This section looks for the biaxial strain in the (001) plane at which BaSrZrTiO6 (Pmm2) has a mean nearest-neighbour distance of 2.1532 Å. A deviation of 0.0010 Å is allowed. The calculations use MACE-MPA-0 in MACE 0.3.16. We were limited to runs at 0, +1.5, +3 and +4.5 %.

The search begins at 0 %. Here the result is 2.1252 Å. So far the result is too low. Since stretching a crystal usually moves its atoms apart, the next setting should be +1.5 %. The run with +1.5 % gives 2.1363 Å.

The last change helped, but the target is still not met. The next setting, +4.5 %, goes further in the same direction. It gives 2.1536 Å. At +4.5 %, the value is 2.1536 Å. This counts as a match for 2.1532 Å. In total, three runs were made.